Search over pressure for the wanted lattice parameter a of LiTa2AgO6 (Cmmm)

This part of the work searches over pressure for LiTa2AgO6 (Cmmm) until its lattice parameter a matches 7.676 Å to within 0.006 Å, using PBE calculations in VASP. We can carry out the calculations at 0, 2, 4 and 6 GPa, and at no other settings.

At 0 GPa, the starting point, the result is 7.789 Å. Our current value is too high, and pressure usually shortens the lattice parameters. That tells us which side to search, so the next setting was 4 GPa, giving 7.712 Å. Drawing a straight line through the last two results puts the target near 5.9 GPa. We ran the closest available setting, 6 GPa, and got 7.677 Å. We are now within the tolerance of the target, so no further runs are needed. In total the search took three runs.